On locating a prescribed ionisation energy among films that contain tellurium

It is asked which of 8 films that contain tellurium has an ionisation energy of 5.388 eV, within 0.020 eV. The ionisation energy is calculated with WC in PySCF for one candidate at a time. The structures used here had previously been relaxed with PBE. The table below lists the band gap of the candidates, as obtained in earlier calculations.

| candidate | crystal structure | film | band gap (eV) |
|---|---|---|---|
| Hg2TeSe(11-20) | P3m1 | 9.1 Å | 0.8 |
| Zn3TeSe2(110) | – | 12 Å, Te at the surface | 1.3 |
| Pb3TeSe2(010) | C2/m | 20.2 Å | 0.3 |
| GeSnTeS(010) | Cm | 4.2 Å | 1.0 |
| PbTe(110) | rock salt | 9.3 Å | 0.9 |
| Ge2TeS(010) | Cm | 8.1 Å | 0.9 |
| Cd2TeSe(11-20) | P3m1 | 9.1 Å | 1.5 |
| Ge4SnTe4S(010) | Cm | 4.2 Å | 0.9 |

For films that contain tellurium, a larger band gap has mostly been found to go with a higher ionisation energy in earlier results, and the choice of the next candidate is guided accordingly.

1. The search begins with Hg2TeSe(11-20), and its ionisation energy is found to be 5.247 eV.
2. The value is too low. The next candidate is therefore GeSnTeS(010), whose band gap is larger, at 1.0 eV, and for which 4.832 eV is obtained.
3. Against the expectation from the rule of thumb, the value for GeSnTeS(010) lies further from the target. It follows that the band gap is not all that matters, and further candidates are examined. To raise the result, a crystal with a larger band gap is required, and Cd2TeSe(11-20), with 1.5 eV, is selected. It gives 5.382 eV.

The target of 5.388 eV is met within the tolerance, and the search among the crystals ends here.